Among 8 crystals of space group P1, a crystal with a formation energy of -2.874 eV/atom, within 0.100 eV/atom, is sought. Candidates are calculated one after the other with PBEsol in Quantum ESPRESSO 7.5.

For each candidate, the mean nearest-neighbour distance has been determined in earlier calculations. These values are collected in the table below.

| candidate | mean nearest-neighbour distance (Å) |
|---|---|
| SiGeSO3 | 1.74 |
| AlIn4SbAs3P | 2.53 |
| CsAlSiO4 | 1.83 |
| Na8TiSiO8 | 2.00 |
| CdCu2GeTe4 | 2.58 |
| Ba4Si3GeO12 | 1.84 |
| SiP2C | 1.90 |
| Ba4SiGe3O12 | 1.89 |

For crystals of space group P1, it is known from earlier results that a larger mean nearest-neighbour distance mostly goes with a higher formation energy. Candidates are chosen with this in mind.

A first calculation was made for CdCu2GeTe4, giving -0.063 eV/atom.

That is too high, so the next candidate should have a smaller mean nearest-neighbour distance: Ba4SiGe3O12, with a mean nearest-neighbour distance of 1.89 Å. It gives -2.507 eV/atom.

The linear estimate based on the last two results is a mean nearest-neighbour distance of about 1.79 Å. Since CsAlSiO4, with 1.83 Å, comes nearest among the remaining candidates, it was chosen, and -2.804 eV/atom was found.

With this result, the crystal sought is identified, and the search is stopped.